The biaxial strain in the (0001) plane at which the maximum zone-centre phonon frequency without LO shift of SiGe (P3m1) reaches 439.73 cm⁻¹, within 1.00 cm⁻¹, was determined by calculations with Tersoff in LAMMPS 22 Jul 2025. Runs can only be carried out at the following settings: 0, +1.5, +3 and +4.5 %.

The first run, at 0 %, gave 446.52 cm⁻¹.

Since the first run already used an extreme setting and its value came out too high, the search could only continue in one direction. The next run was made at +1.5 %, which gave 439.91 cm⁻¹. The target of 439.73 cm⁻¹ is met within the tolerance, so no further runs were needed.